For HgSnPb2 (Cm), we seek the pressure that brings the Fermi velocity to 11.47 ×10⁵ m/s, allowing a deviation of 0.04 ×10⁵ m/s. The values come from SIESTA 5.4.2 calculations with PBEsol. Calculations are available at 0, 1.5, 3, 4.5 and 6 GPa and at no other settings.

The first run, at 0 GPa, gives 10.68 ×10⁵ m/s. Since the first run sat at a limit of the range and undershot, the remaining candidates all lie on one side. Of these, 1.5 GPa comes next, with a result of 10.88 ×10⁵ m/s. Fitting a straight line to the last two runs gives an estimate of about 5.9 GPa for the target. With 6 GPa as the nearest available setting, the result is 11.48 ×10⁵ m/s. The target of 11.47 ×10⁵ m/s is thereby met within the tolerance, after three runs in all.

The complete sequence of runs, as carried out, is summarised in the following table.

| pressure (GPa) | mean Fermi velocity (×10⁵ m/s) |
|---|---|
| 0 | 10.68 |
| 1.5 | 10.88 |
| 6 | 11.48 |